**Among crystals of space group P3m1 that contain phosphorus: finding a crystal with a given estimated Vickers hardness**

Among 11 crystals of space group P3m1 that contain phosphorus, we looked for one with an estimated Vickers hardness of 5.84 GPa, within 0.10 GPa. The estimated Vickers hardness was calculated with PBE in VASP 6.6.1, candidate by candidate. Each candidate had a bulk modulus from previous calculations. These values are listed below.

```
candidate   bulk modulus (GPa)
Al3SbP2                   67.5
Ga2AsP                    68.2
Al2AsP                    74.5
GaIn2Sb2P                 44.8
In2AsP                    53.3
Ga3AsP2                   70.5
Ga2InAs2P                 58.8
AlInP2                    69.8
AlGa2AsP2                 73.3
Al2Ga3InP6                74.7
Al3PN2                   124.5
```

For crystals of space group P3m1 that contain phosphorus, earlier data linked bulk modulus and estimated Vickers hardness. A higher bulk modulus mostly came with a higher estimated Vickers hardness. That guided which candidate we tried. The first candidate was GaIn2Sb2P. Its estimated Vickers hardness came out as 3.67 GPa. The result was below the target. We chose AlGa2AsP2, whose bulk modulus was higher at 73.3 GPa. It gave 7.00 GPa. From the last two results, a straight line pointed to a bulk modulus near 63.4 GPa. We took Al3SbP2, whose bulk modulus was 67.5 GPa. It gave 5.87 GPa. That was within the tolerance, so this crystal was the one sought. No more crystals were tried.